# Finding the biaxial strain in the (100) plane that gives Ti3GeO8 (Cm) a target density

For Ti3GeO8 (Cm), find the biaxial strain in the (100) plane that gives a density of 4.25 g/cm³, to within 0.01 g/cm³. You compute each setting with PET-OMat-S+D3(BJ) in UPET 0.3.1. You can run the calculation only at -3, -1.5, 0, +1.5 and +3 %.

You start at 0 % and obtain 4.19 g/cm³.
The current value is too low. From physics we know that stretching a crystal usually lowers its density, so -1.5 % is the sensible next choice. It yields 4.22 g/cm³.
The last two runs, joined by a straight line, suggest about -3.0 %. The closest available choice is -3 %, and it yields 4.25 g/cm³.
The value is within the tolerance, and the search ends after three runs.

The following table gathers the runs described above, in the order in which they ran.

```
strain (%)  density (g/cm³)
0                      4.19
-1.5                   4.22
-3                     4.25
```